**Searching crystals of space group P4/mmm for a crystal with a given density**

Among 10 crystals of space group P4/mmm, we look for a density of 9.2 g/cm³ within 0.2 g/cm³, running PET-OMat-S calculations in UPET for one candidate at a time. We already know the mean atomic mass of all candidates, as the following table shows.

```
candidate	mean atomic mass (u)
NbMoGe4	80
InCo6BiN2	71
TiNbAl2Pt4	122
In4AuPd	127
Ti2CuIr	88
La2AlBO6	41
CuPbBi2	172
AlRu2Mo3	86
Co2PtSi3	66
CaCuO2	34
```

For crystals of space group P4/mmm, earlier results show that the density mostly rises with the mean atomic mass, with a higher mean atomic mass giving a higher density. This steers the search.

We start with InCo6BiN2, which gives 9.8 g/cm³. We are above the target and move to a lower mean atomic mass: Co2PtSi3, at 66 u, yields 9.1 g/cm³. This crystal is the one the search looks for, so it ends here.